Using PBE in Quantum ESPRESSO 7.5, we look for the pressure that gives Ba2ZrTiSe6 (Pmm2) a lattice parameter a of 5.1352 Å, within 0.0070 Å. Calculations are available only at the following settings: 0, 1.5, 3 and 6 GPa.

The first run, at 0 GPa, gives 5.1787 Å.
It helps here to recall that pressure usually shortens the lattice parameters. The value obtained so far is too high, so the next run uses 3 GPa, on the side this indicates, and yields 5.1027 Å.
A straight line through the last two points meets the target at about 1.7 GPa. The nearest available setting, 1.5 GPa, yields 5.1400 Å.
The target of 5.1352 Å is thus met within the tolerance, and the search ends.